Among 9 crystals of space group I4/mmm that contain chlorine, we want one whose effective hole mass comes to 1.30 mₑ, within 0.07 mₑ. The calculations use PBEsol in VASP 6.6.1, one candidate at a time.

Earlier calculations give us the minimum direct gap of every candidate, listed here:

```json
[
  {"candidate": "Cd4CCl4", "minimum direct gap (eV)": 1.1},
  {"candidate": "Cs2Pb2BrCl5", "minimum direct gap (eV)": 1.7},
  {"candidate": "K2Na3Cl5", "minimum direct gap (eV)": 4.8},
  {"candidate": "Rb3Ca2Cl7", "minimum direct gap (eV)": 5.1},
  {"candidate": "Ba2MgI2Cl4", "minimum direct gap (eV)": 3.6},
  {"candidate": "Ag5BrCl4", "minimum direct gap (eV)": 2.2},
  {"candidate": "Cs2AgAuCl6", "minimum direct gap (eV)": 0.6},
  {"candidate": "Ca2ZnCl2O2", "minimum direct gap (eV)": 3.1},
  {"candidate": "Li5BrCl4", "minimum direct gap (eV)": 5.9}
]
```

Earlier results tell us something useful about crystals of space group I4/mmm that contain chlorine: when the minimum direct gap is larger, the effective hole mass is mostly larger as well. This guides which candidate we pick.

Our first candidate, Ca2ZnCl2O2, gives 0.70 mₑ. The value is below the target. We move to a larger minimum direct gap and pick K2Na3Cl5, with 4.8 eV, which gives 2.09 mₑ. If we draw a straight line through the last two results, the target falls at a minimum direct gap of about 3.8 eV. The closest remaining candidate is Ba2MgI2Cl4 (3.6 eV), which gives 1.28 mₑ. We have found our crystal, so the search is finished.